Which of 10 crystals of space group Cm that contain sulfur has a formation energy of −0.46 eV/atom, within 0.02 eV/atom? We calculate the formation energy with PBEsol in Quantum ESPRESSO 7.5, one candidate at a time. The table below lists the mean atomic mass of each candidate, which is already known.

```
candidate	mean atomic mass (u)
ZnCd3S4	66.4
Cd2SeS	84.0
Ge6Te2Se3S	80.0
Mg3ZnS4	33.3
Cu6SeS5	51.7
Tl3AsSeS2	118.7
Hg4TeS3	128.3
Hg6TeSe2S3	132.1
Hg4TeSeS2	134.1
Cd4TeSe2S	95.9
```

In earlier results for crystals of space group Cm that contain sulfur, the mean atomic mass and the formation energy mostly rise together, so a higher mean atomic mass points to a higher formation energy. This guides the choice.

The search starts with Mg3ZnS4, which gives −1.26 eV/atom.

The value lies below the target. We therefore choose a crystal with a higher mean atomic mass, namely Tl3AsSeS2 (118.7 u), which gives −0.28 eV/atom.

The linear estimate from the last two results is a mean atomic mass of about 103.0 u. The closest remaining candidate is Cd4TeSe2S, with 95.9 u, and it yields −0.51 eV/atom.

After three runs, the search ends without a match. From the results so far and the rule that guided the search, the crystal we are looking for should have a mean atomic mass between 95.9 u and 118.7 u. However, none of the untried candidates falls in that range. The closest result was that of Cd4TeSe2S, at −0.51 eV/atom.